# Looking through films with (101) faces for a given electron affinity

Which of 14 films with (101) faces has an electron affinity of 4.704 eV, within 0.100 eV? To find out, the electron affinity is calculated with PBEsol in the unnamed code for one candidate at a time.

The table below lists the band gap of each candidate, as known from earlier calculations.

```
candidate      crystal structure                     film  band gap (eV)
Zr5Se2O8(101)                  –  15 Å, Se at the surface            1.3
ZrSiO4(101)               I4_1/a                   12.9 Å            3.6
BiVO4(101)                I4_1/a                   14.0 Å            2.3
BaAlGeF(101)              P4/nmm                    3.9 Å            0.7
NaMgAs(101)               P4/nmm                   11.2 Å            0.5
SrB2C2(101)               I4/mcm                    8.9 Å            0.3
Ge3Se2O4(101)                  –   7 Å, Se at the surface            0.7
GdNbO4(101)               I4_1/a                    9.4 Å            2.9
CaMoO4(101)               I4_1/a                    4.7 Å            4.4
Ba3Lu2O6(101)             I4/mmm                   12.6 Å            2.7
LaZnPO(101)               P4/nmm                    3.6 Å            1.8
Sr3Al2O6(101)             I4/mmm                   11.0 Å            2.3
SrCu2S2(101)              I4/mmm                   10.7 Å            0.7
Ge3S2O4(101)                   –    7 Å, S at the surface            1.0
```

Among films with (101) faces, a larger band gap mostly goes with a smaller electron affinity, as earlier results show. This tells us which candidates to try first.

We begin with BiVO4(101), whose electron affinity comes out at 3.713 eV.

Since the value is too low, we choose Zr5Se2O8(101), which has a smaller band gap of 1.3 eV. The calculation yields 4.694 eV.

The result agrees with the target within the tolerance, so the search ends with this crystal.